# A chosen electronic permittivity sought among crystals that contain lanthanum

Target: an electronic permittivity of 4.67 within 0.20, among 9 crystals that contain lanthanum. Each candidate is calculated in turn with PBE in VASP 6.6.1. Earlier calculations give the band gap of each candidate:

```
candidate,structure,band gap (eV)
LaY2ScO6,R3,4.310
LaTaSi2O8,I-4m2,2.974
NaLaHf2O6,P4/mmm,3.501
La2ZnP2Te,P-6m2,1.229
LaYAl2O6,Imm2,4.181
LaYAl2O6,R32,4.549
KLaSn2O6,Pmm2,1.140
LaBiS3,P3m1,1.638
CaLa2TiO6,R-3,3.171
```

Earlier results for crystals that contain lanthanum show that a larger band gap mostly goes with a lower electronic permittivity. This guides the choice of candidates.

1. Starting with LaY2ScO6: electronic permittivity 4.43.
2. Since the target is undershot, the next candidate is NaLaHf2O6, whose band gap is smaller at 3.501 eV, and it returns 4.48.

NaLaHf2O6 meets the target with 4.48, after two runs.